This section determines, by PBE calculations in VASP 6.6.1, the pressure that brings the volume per atom of Hf2TiPb3O9 (P4/mmm) to 13.336 Å³ within 0.060 Å³. The set of permitted settings is restricted to 0, 4, 8 and 12 GPa.

The first run, at 8 GPa, gives 13.168 Å³.

The setting 4 GPa is chosen next, since the value so far is too low and pressure lowers the volume per atom. The calculation at 4 GPa gives 13.444 Å³.

Between the neighbouring settings 4 GPa and 8 GPa the result passes 13.336 Å³, yet both results lie outside the tolerance. The best available setting is 4 GPa, giving 13.444 Å³. A linear estimate puts the target at roughly 5.6 GPa.